Searching films that contain chlorine for a wanted electron affinity

We search 8 films that contain chlorine for an electron affinity of 2.13 eV. The tolerance is 0.10 eV. Candidates are calculated one at a time with PBE in CP2K 2026.2. Previous calculations already give one property for each candidate. That property is the band gap. The table shows it.

| candidate | crystal structure | film | band gap (eV) |
|---|---|---|---|
| Li4PCl(11-20) | R-3m | 6.3 Å | 1.22 |
| Mg2PCl(11-20) | P3m1 | 5.9 Å | 1.04 |
| Cd3Cl2F4(111) | – | 10 Å, Cl at the surface | 2.85 |
| CaCl2(111) | – | 8 Å, Cl at the surface | 5.15 |
| Ag3BrCl2(100) | Immm | 6.0 Å | 0.60 |
| RbKCl2(110) | P4/mmm | 13.1 Å | 4.76 |
| Cs2PbCl6(110) | Fm-3m | 3.8 Å | 1.58 |
| NaLiCl2O8(010) | Amm2 | 3.4 Å | 5.22 |

The trend holds within films that contain chlorine. Earlier results link a larger band gap to a smaller electron affinity in most cases. So the band gap guides the choice. We calculate Mg2PCl(11-20) first. Its electron affinity is 4.17 eV. Too high. The next choice is Cd3Cl2F4(111), whose band gap is larger, at 2.85 eV. Its result is 5.42 eV. Cd3Cl2F4(111) did not behave as the rule of thumb predicts. Its result is further from the target. The band gap is only part of the picture. We are above the target. We pick a crystal with a larger band gap. That is NaLiCl2O8(010), with 5.22 eV, and it gives 2.14 eV. This crystal is the one sought. The search took three runs.